Strain along [010] under uniaxial stress as a means of setting the volume per atom of TaAlO4 (C2/m)

The question taken up next concerns TaAlO4 (C2/m): which strain along [010] under uniaxial stress gives it a volume per atom of 11.683 Å³, to within 0.006 Å³? It is settled by calculations with PBEsol in VASP 6.6.1. Calculations are available at -2.25, -1.5, -0.75 and 0 % and at no other settings.

A first calculation is made at −1.5 % and returns 11.721 Å³.

So far the result is too high. It is known that stretching a crystal usually gives it more volume, and this points the search toward −2.25 %. The value there is 11.680 Å³. With this result inside the tolerance, the search stops here, having taken two runs.